We looked for the strain along [11-20] under uniaxial stress that brings the volume per atom of Mg3Sb2 (P-3m1) to 25.95 Å³, with a tolerance of 0.02 Å³, using r2SCAN in GPAW. Our choice was restricted to the settings we could actually run, which were -2, -1, 0, +1 and +2 %.

The first run, at 0 %, gives 26.12 Å³.
Our current value is too high. From physics we expect that stretching a crystal usually gives it more volume. Following that, we chose -1 %, and it gave 26.03 Å³.
A straight line through the last two runs reaches the target at about -1.9 %. The nearest setting we can use is -2 %, and it gives 25.95 Å³.
This meets the target of 25.95 Å³ within the tolerance, which ends the search.